The effective hole mass of crystals that contain lithium: looking for a match

Calculations with PBE in VASP 6.6.1 are used to identify which of 11 crystals that contain lithium reaches an effective hole mass of 0.555 mₑ, within 0.100 mₑ. The candidates are treated one at a time. For each candidate, the band gap is already known from previous calculations:

```
candidate,structure,band gap (eV)
NaLiNb2O6,R32,2.27
NaLiAl2O4,Pc,4.07
LiInTeSe,I2_12_12_1,1.43
KLiAu2S2,Amm2,1.88
Li2O,antifluorite,4.96
LiAuCl2,R-3m,0.87
Li8S3O,Pm-3m,3.03
CsLiNb2O6,R3m,2.97
Li4SiGeTe6,Cm,0.77
Li4SiO4,Cmcm,5.31
KLiBr2,P4/mmm,3.02
```

For crystals that contain lithium, earlier work suggests a general tendency: where the band gap is larger, the effective hole mass is mostly larger as well. The search makes use of this. For LiInTeSe, the first crystal examined, the result is 0.390 mₑ. The result falls short of the target, and the search turns to a larger band gap. The choice is NaLiNb2O6, at 2.27 eV, which yields 2.460 mₑ. The target should lie near a band gap of 1.50 eV, by a straight line through the last two results. KLiAu2S2 has 1.88 eV, the nearest value left. The calculation gives 1.048 mₑ. The search ends without a candidate to propose. Its guiding rule and the values computed so far narrow the band gap of the desired crystal to the range from 1.43 eV to 1.88 eV, and no candidate left untried falls inside it. Of the crystals examined, LiInTeSe came closest, at 0.390 mₑ.